For ScGaN2 (P-4m2), the aim was to find the strain along [100] under uniaxial stress at which the volume per atom came to 12.91 Å³, to within 0.01 Å³. This was done by calculations with PBEsol, using Quantum ESPRESSO 7.5. Only the settings 0, +1.5, +3 and +4.5 % were open to calculation.

The value obtained in the first run, at +1.5 %, was 12.85 Å³. The value obtained so far was too low. Since stretching a crystal usually gives it more volume, the next run used +4.5 %, which gave 12.96 Å³. A linear estimate from the last two runs placed the target near +3.1 %. The run was made at the nearest available setting, +3 %, and gave 12.91 Å³. This result met the target of 12.91 Å³ within the tolerance, which ended the search after three runs.

The following table gathers all the runs in the order in which they were made.

```
strain (%)  volume per atom (Å³)
1.5                        12.85
4.5                        12.96
3                          12.91
```